### Which of the crystals that contain tin reaches the wanted band gap

Calculations with RPBE in GPAW 26.7.0 are used to find which of 11 crystals that contain tin has a band gap of 2.4 eV. Candidates are taken one by one, and a deviation of up to 0.1 eV is accepted. The crystal structures were relaxed beforehand with PBE.

The known mean atomic masses of the candidates are listed below.

```
candidate	mean atomic mass (u)
SnSiO4 (Pmn2_1)	35.1
GeSnO3 (Amm2)	47.9
PtSnSe (P2_13)	130.9
Sn3N4 (P6_3/m)	58.9
MnCu2SnSe4 (I-42m)	77.1
ZrTiSiSnO8 (I-4m2)	34.5
VCo2Sn (Heusler)	71.9
SrAl2SnO6 (R32)	35.6
CuSnO2 (Pm)	53.6
Hf2SiSnO8 (P-1)	52.6
Cs2SnI4Br2 (Imm2)	116.9
```

Previous results for crystals that contain tin suggest a link: a higher mean atomic mass mostly comes with a smaller band gap. The choice of candidates follows this.

First comes Sn3N4, with a band gap of 0.0 eV. That is too low, so the next candidate has a lower mean atomic mass: SnSiO4, with 35.1 u. It gives 1.8 eV. Too low. The search moves to a lower mean atomic mass and takes ZrTiSiSnO8 (34.5 u). Its result is 2.4 eV. This crystal meets the target, which ends the search after three runs.